From a set of 9 crystals that contain molybdenum, a crystal with a density of states near the Fermi level of 0.40 states/eV per atom, within 0.01 states/eV per atom, is to be found by successive revPBE calculations with FLEUR. The crystal structures had been relaxed beforehand with r2SCAN.

Known values of the mean atomic mass are given for all candidates in the following table.

| candidate | structure | mean atomic mass (u) |
|---|---|---|
| Nb3Mo4 | C2/m | 95 |
| Hf2WMoN4 | C2/m | 87 |
| TiNb2MoN4 | P3m1 | 48 |
| MoB2 | P6_3/mmc | 39 |
| GaMo3 | Pm-3n | 89 |
| HfTiMo2N4 | Pmm2 | 59 |
| Ta3Mo4 | C2/m | 132 |
| TaWMo2P4 | Pmm2 | 85 |
| MoB | Cmcm | 53 |

Candidates are selected on the basis that, for crystals that contain molybdenum, earlier results mostly link a higher mean atomic mass with a higher density of states near the Fermi level.

A value of 0.45 states/eV per atom is obtained for MoB, the first candidate. The result lies above the target, and the next candidate is therefore MoB2, whose mean atomic mass is lower at 39 u. A value of 0.21 states/eV per atom is obtained. From a straight line through the two most recent results, a mean atomic mass of about 50 u is expected to meet the target. TiNb2MoN4 (48 u) comes closest among those left and gives 0.40 states/eV per atom. With this value, the target of 0.40 states/eV per atom is reached, and this crystal was taken as the answer after three runs.